Which of 14 crystals that contain cadmium has a formation energy of −0.748 eV/atom, within 0.050 eV/atom, is examined here with LDA in SIESTA 5.4.2, the formation energy being calculated for one candidate at a time.

The following table lists the candidates together with their mean nearest-neighbour distance, taken from earlier calculations.

```
candidate             mean nearest-neighbour distance (Å)
CdCoIrSi (P4mm)                                    2.4697
CdPbS2 (R3m)                                       2.5683
CdCu2O4 (I4_1/a)                                   1.8993
Cd2SeS (Cm)                                        2.5353
ZnAlCdAgS4 (I-4)                                   2.3238
Cd3Te2Se (Cm)                                      2.6928
Mg5CdSe4S2 (Cm)                                    2.4844
ZnCd3O4 (P-6m2)                                    2.1494
Mg2Cd2TeS3 (Pmmm)                                  2.6643
CdTiO3 (Pna2_1)                                    1.9843
MgCd2S3 (Pmn2_1)                                   2.4670
Mg2ZnCdS2O2 (Pm)                                   2.0826
CrCdS2 (R3m)                                       2.3656
Zr2AlIn2CdNi4 (Amm2)                               2.5374
```

Earlier results indicate that, within crystals that contain cadmium, the formation energy mostly rises with the mean nearest-neighbour distance: those with a larger mean nearest-neighbour distance have a higher formation energy. The search was directed on this basis.

Calculation of CdCoIrSi as the first candidate yields −0.345 eV/atom. The value is too high, and CrCdS2, having a smaller mean nearest-neighbour distance of 2.3656 Å, is therefore examined. It gives −0.433 eV/atom. Linear estimation based on the previous two results points to a mean nearest-neighbour distance of about 1.9930 Å. Accordingly, CdTiO3, with 1.9843 Å, is calculated next, giving −2.708 eV/atom. A linear estimate from the two most recent results suggests a mean nearest-neighbour distance of roughly 2.3128 Å. The closest candidate left is ZnAlCdAgS4, at 2.3238 Å, which yields −0.823 eV/atom. No further crystal was identified. From the results obtained so far and the rule used to guide the search, the desired crystal is expected to have a mean nearest-neighbour distance between 2.3238 Å and 2.3656 Å, yet none of the remaining candidates falls in this interval. The closest value was found for ZnAlCdAgS4, at −0.823 eV/atom.